For Cd2TeSe (R3m), the aim is a minimum direct gap of 1.127 eV, within 0.040 eV. The question is what thickness of a film with (11-20) faces gets there, and PBEsol calculations in VASP 6.6.1 answer it. The search is confined to 4.5, 6.7, 8.9 and 11.1 Å, as these are the only settings at which runs can be made.

Starting at 4.5 Å, the calculation gives 1.926 eV. With the first run at a limit of the range and its value too high, the remaining candidates all lie on one side. Trying 8.9 Å next gives 1.325 eV. The direction was right but the distance was not, so 11.1 Å comes next, with a result of 1.145 eV. That meets the target within the tolerance, so no further runs are needed.